**Choice of pressure for a set band gap of AlB2N3 (Cmcm)**

This entry seeks the pressure at which AlB2N3 (Cmcm) has a band gap of 2.872 eV. A deviation of 0.040 eV is accepted. The runs use vdW-DF in SIESTA 5.4.2. The crystal structures had been relaxed beforehand with rev-vdW-DF2. Runs are available only at the following settings: 0, 2, 4 and 8 GPa.

At 0 GPa the result is 3.058 eV. The opening run used the extreme setting at one end. Its value lay above the target. The remaining candidates all lie on one side of it. Of these, 2 GPa comes next. It yields 2.984 eV. A straight line through the two latest points reaches the target at roughly 5.0 GPa. The setting 4 GPa comes closest. The run there gives 2.784 eV. Between 2 GPa and 4 GPa there is no further setting. Their results enclose the target of 2.872 eV. Each misses the tolerance. The best available result is 2.784 eV, from 4 GPa. Interpolating linearly gives about 3.1 GPa for the target.